Looking for the strain along a shortest lattice vector under uniaxial stress that puts the band gap of CdSnSe2 (single layer) at 1.61 eV to within 0.01 eV, using r2SCAN calculations in VASP. The available settings are limited to 0, +0.75, +1.5 and +3 %, and the answer must be sought among these.

The first run, at +3 %, gives 1.46 eV. First run was at the edge of the available settings, and the value fell short. That leaves only settings on one side to try. Running +0.75 % next: 1.68 eV. A straight line through the last two runs hits the target at about +1.47 %. The nearest available setting is +1.5 %, which gives 1.61 eV. That matches 1.61 eV within the tolerance. Search finished.